# Finding the pressure that gives Sr2ZrSnO6 (Pmm2) a target minimum direct gap

Using PBEsol in Quantum ESPRESSO, the pressure was adjusted from run to run to bring the minimum direct gap of Sr2ZrSnO6 (Pmm2) to 3.065 eV, within 0.050 eV. The available settings are limited to 0, 4, 8 and 12 GPa.

At 0 GPa, the starting point, the result is 2.972 eV. An undershoot at the very first run, which used the outermost setting, leaves a single direction open. Moving one step in that direction, to 4 GPa, gives 3.205 eV. The settings 0 GPa and 4 GPa are adjacent, and their results bracket 3.065 eV. Neither is close enough, so no setting is accepted. The nearest result is 2.972 eV, from 0 GPa, and a straight line between the two points crosses the target at about 1.6 GPa.